The task is to find, among 10 films that contain calcium, one with an ionisation energy of 7.05 eV, to within 0.20 eV. Each candidate needs its own HSE06@PBE calculation in GPAW 26.7.0. The structures come from an earlier relaxation with PBE, not with the method used here. For each candidate we already know the band gap from previous calculations, as the table shows.

```
candidate        crystal structure    film  band gap (eV)
CaSe(001)                rock salt   8.9 Å          3.445
CaHfO2F2(11-20)                R3m   7.4 Å          5.707
CaZnF4(001)                 I4_1/a  11.2 Å          7.303
CaGaGeH(11-20)                P3m1   8.3 Å          1.067
SrCa2F6(110)                  Immm   6.5 Å          8.407
CaMgH4(001)                 P2_1/m  12.0 Å          3.857
CaHCl(11-20)              P6_3/mmc   3.8 Å          4.612
KCaCO3F(11-20)               P-6m2  12.9 Å          5.631
SrCaGe(001)                   Pnma  18.4 Å          0.419
CaMoO4(001)                 I4_1/a  11.6 Å          5.150
```

Earlier results for films that contain calcium show that a larger band gap mostly goes with a higher ionisation energy. We use this to choose the next candidate.

1. The first candidate is CaMgH4(001), and its ionisation energy comes out as 5.48 eV.
2. Since the value falls short of the target, KCaCO3F(11-20) comes next, with a larger band gap of 5.631 eV. It gives 7.11 eV.

The value is close enough to 7.05 eV, so this crystal is the answer.